Goal: find the biaxial strain in the (100) plane at which the density of TaNi2 (I4/mmm) reaches 12.20 g/cm³, within 0.01 g/cm³. We run MACE-MPA-0 calculations in MACE. The only settings we can calculate are 0, +0.75, +1.5 and +2.25 %.

At 0 % the calculation returns 12.34 g/cm³. The value so far is too high. Since stretching a crystal usually lowers its density, the next run moves to +0.75 %, which gives 12.27 g/cm³. The linear estimate from the last two runs points to +1.50 %. We run at +1.5 %, the closest setting we have, and get 12.21 g/cm³. The value is close enough to 12.20 g/cm³, so the search closes after three runs.